**Finding the strain along [001] under uniaxial stress at which Ta3VC4 (Pm-3m) reaches a given density**

Consider Ta3VC4 (Pm-3m). Calculations with r2SCAN in GPAW are used to find the strain along [001] under uniaxial stress at which its density equals 12.39 g/cm³, to within 0.01 g/cm³. The setting cannot be varied freely here, because results can be obtained at -0.8, 0, +0.8 and +1.6 % and at no other values.

We begin at 0 % and obtain 12.45 g/cm³.
At this stage the value is too high. It is known that stretching a crystal usually lowers its density, and so the setting +0.8 % should bring the value closer to the target. The run gives 12.40 g/cm³.
The result lies within the tolerance, and the search for 12.39 g/cm³ is complete after two runs.